### Screening crystals that contain zirconium for a target Fermi velocity

To find which of 12 crystals that contain zirconium has a Fermi velocity of 4.96 ×10⁵ m/s within 0.10 ×10⁵ m/s, I calculated the Fermi velocity for one candidate at a time with LDA in CP2K. Before these calculations, the structures had been relaxed with a different method, r2SCAN.

Here are the candidates with their mean atomic mass, which is known beforehand.

```
candidate        mean atomic mass (u)
ZrTiC2 (R-3m)                      41
Zr3Sn (I4/mmm)                     98
ZrS (NiAs type)                    62
Zr2CN (R-3m)                       52
ZrAg (P4/nmm)                     100
Zr3Ag (I4/mmm)                     95
ZrC (rock salt)                    52
Zr3In (I4/mmm)                     97
ZrNi (Cmcm)                        75
ZrMoCN (R3m)                       53
Zr2Cu (I4/mmm)                     82
MgZr3 (I4/mmm)                     74
```

What helps in picking candidates is that, for crystals that contain zirconium, earlier results mostly pair a higher mean atomic mass with a lower Fermi velocity. Starting with MgZr3, the result is 2.52 ×10⁵ m/s. We are below the target, so I chose ZrTiC2, which has a lower mean atomic mass (41 u). The calculation gives 5.48 ×10⁵ m/s. We are above the target, so I chose ZrC, which has a higher mean atomic mass (52 u). The calculation gives 5.58 ×10⁵ m/s. The result for ZrC moved away from the target. The mean atomic mass is a guide here, not the whole story. We are above the target, so I chose ZrS, which has a higher mean atomic mass (62 u). The calculation gives 3.72 ×10⁵ m/s. The linear estimate through the last two runs is a mean atomic mass near 55 u. The best match left is ZrMoCN, with 53 u, giving 4.91 ×10⁵ m/s. So this crystal is the one, found after five runs.